The strain normal to the plane of Al4Ni3Cu (R-3m) was to be brought to 1.07 %, within 0.10 %, by choice of the biaxial strain in the (0001) plane. The runs used PBEsol in VASP. Runs were possible only at the following settings: -2, -1, +1 and +2 %.

The first run, at +2 %, gave −0.87 %.

The result up to this point was too low, and a crystal that is stretched in a plane usually gets thinner across it. The search therefore went on with +1 %, which gave −0.46 %.

A linear estimate from the last two runs put the target at about −2.7 %. The run was made at −2 %, the nearest available, and gave 1.08 %.

That met the target of 1.07 % within the tolerance, so the search stopped.